Screening of crystals that contain lutetium by transverse speed of sound

This section searches 10 crystals that contain lutetium for a transverse speed of sound of 2.984 km/s, with a tolerance of 0.080 km/s. Each candidate is calculated in turn with SevenNet-0 using SevenNet 0.13.0.

For each candidate, the mean nearest-neighbour distance is known from earlier calculations and is given below.

| candidate | mean nearest-neighbour distance (Å) |
|---|---|
| LuZrHf2 (Pmm2) | 3.1730 |
| LuIr (CsCl type) | 2.9056 |
| LiLuRhSb (F-43m) | 2.8507 |
| LuSc7Te (P-6) | 3.0762 |
| LuAlO3 (R3m) | 1.9375 |
| Lu3InO6 (Pm) | 2.1524 |
| LuYSc2O6 (R3) | 2.1336 |
| LuCuO3 (cubic perovskite) | 2.0271 |
| CsLuC2O6 (C2/c) | 1.5612 |
| LuTaO4 (Cmmm) | 2.0309 |

Among crystals that contain lutetium, a larger mean nearest-neighbour distance mostly goes with a smaller value of transverse speed of sound, according to earlier results. The search makes use of this.

The calculation for Lu3InO6, taken first, yields 2.383 km/s. The result lies below the target. The search therefore moves to LuAlO3, whose mean nearest-neighbour distance is smaller at 1.9375 Å, and obtains 3.357 km/s. The last two results, joined by a straight line, point to a mean nearest-neighbour distance of about 2.0198 Å. LuCuO3, with 2.0271 Å, is the closest remaining candidate and gives 3.048 km/s. With this result the search for a crystal matching 2.984 km/s is complete.